Among 11 crystals that contain indium, we look for one with a mean nearest-neighbour distance of 2.201 Å ± 0.020 Å. Candidates are calculated one by one with SevenNet-0 in SevenNet. The table lists the known mean atomic mass of each candidate.

| candidate | structure | mean atomic mass (u) |
|---|---|---|
| In6CoCu2Au3 | P2/m | 122 |
| In2O3 | Pbca | 56 |
| AlGaInSb3 | Pm | 96 |
| Nb2InCoS2 | Pm | 71 |
| Al2GaInP4 | R3m | 45 |
| GaInBi2O6 | P-6m2 | 70 |
| AlInCu2O4 | R-3m | 42 |
| GaIn2As2P | Imm2 | 80 |
| In3TlN4 | P3m1 | 76 |
| In2SeS | Pmn2_1 | 85 |
| InNi2AgBi | P3m1 | 110 |

Guide: among crystals that contain indium, earlier results link a higher mean atomic mass with a larger mean nearest-neighbour distance in most cases.

For GaInBi2O6, the first candidate, the mean nearest-neighbour distance is 2.119 Å. Since the value is too low, the next candidate has a higher mean atomic mass: In3TlN4, with 76 u. Result: 2.195 Å. That is the crystal we were looking for, found after two runs.